Which biaxial strain in the (010) plane gives SrGa2In2 (Imm2) a mean nearest-neighbour distance of 2.8385 Å, within 0.0020 Å? To find out, we calculate the mean nearest-neighbour distance with PBE in GPAW at several settings. Only the settings -2.4, -1.6, -0.8 and 0 % are open to calculation, and no values in between can be tried.

At 0 %, the starting point, the result is 2.8864 Å.

So far the value is too high. Physics gives a clear hint here: stretching a crystal usually moves its atoms apart. Following that hint, we move to -1.6 % and obtain 2.8541 Å.

By a straight-line estimate from the two latest runs, we need about -2.37 %. The closest setting is -2.4 %, which gives 2.8388 Å.

This result lies within the tolerance, which completes the search.

For reference, every run from the steps above is collected in the following table, in the order in which it was made.

| strain (%) | mean nearest-neighbour distance (Å) |
|---|---|
| 0 | 2.8864 |
| -1.6 | 2.8541 |
| -2.4 | 2.8388 |